Our goal here is an entropy at 298 K of 34.64 J/(K·mol of atoms) for LaP (rock salt), within 0.30 J/(K·mol of atoms). We vary the share of P replaced by As and calculate each setting with PBEsol in Quantum ESPRESSO. The runs are limited to 0, 25, 50, 75 and 100 %, and nothing in between.

Running first at 50 %, we get 36.02 J/(K·mol of atoms). We're above the target, but with a single run we can't tell which direction helps. So we run at 75 % and get 37.42 J/(K·mol of atoms). Fitting a straight line to the last two results, we land at roughly 25 %. The closest setting is 25 %, and there we get 34.58 J/(K·mol of atoms). This one lands close enough to 34.64 J/(K·mol of atoms), inside the tolerance, and the search ends.